Sought: the strain along [0001] under uniaxial stress that gives ScInN2 (R-3m) a volume per atom of 11.83 Å³ ± 0.01 Å³. Method: PBEsol. Program: VASP. Calculations are available only at -2.25, -1.5, -0.75 and 0 %.

Starting at 0 %, the value obtained is 11.88 Å³. The result is too high. The next setting, -0.75 %, was taken on the side indicated by the fact that stretching a crystal usually gives it more volume. It gave 11.83 Å³. This is within the tolerance of the target, and the search ends.